The aim is to find, among 13 crystals of space group P4/mmm, a crystal whose maximum zone-centre phonon frequency without LO shift is 273.21 cm⁻¹ to within 20.00 cm⁻¹. The maximum zone-centre phonon frequency without LO shift was computed with r2SCAN in the unnamed code, one candidate at a time.

We list below the mean atomic mass of all candidates, which is known beforehand.

```
candidate,mean atomic mass (u)
TaCo2Rh,100.43
FePt,125.46
HfNbCN,74.35
Hg2TeS,140.21
WMoSi2Ge2,80.20
InBi2BrO4,84.58
Mn4Co3Ni,56.91
Mg2ZrHfO6,41.43
CaMgHf2P4,68.16
BaSrBiCl,117.34
Ti3NbN4,36.57
MgCdS2,50.21
SrGe2PbO6,53.61
```

For crystals of space group P4/mmm, earlier results indicate that the maximum zone-centre phonon frequency without LO shift is mostly lower where the mean atomic mass is higher. The choice of candidates follows this trend. A first calculation for FePt gives 239.92 cm⁻¹. This is too low, so the next candidate should have a lower mean atomic mass. We chose BaSrBiCl, with a mean atomic mass of 117.34 u, which gives 119.29 cm⁻¹. The rule of thumb fails for BaSrBiCl, whose result lies further from the target. The mean atomic mass alone does not determine the outcome, so we proceed with further candidates. Since the result is too low, we moved to a lower mean atomic mass and calculated TaCo2Rh (100.43 u), obtaining 264.68 cm⁻¹. This crystal is the one we were looking for, and the search ends here.